To find the thickness of a film with (110) faces that brings the band gap of Ba3ZnP2S (P4/mmm) to 1.51 eV within 0.02 eV, runs with HSE06@PBE in GPAW 26.7.0 are made at several settings. The crystal structures had been relaxed with PBE before these calculations. Runs could be performed at 6.6, 9.9, 13.2 and 16.5 Å and at no other settings.

A first calculation at 13.2 Å gives 1.09 eV. With the result too low and no direction yet known, a second run is made at 16.5 Å, giving 1.04 eV.

Turning in the other direction, a run at 9.9 Å gives 1.16 eV. The last step went the right way but not far enough, so the next run is at 6.6 Å, further on. It gives 1.50 eV. That result is within the tolerance, and no further runs were needed.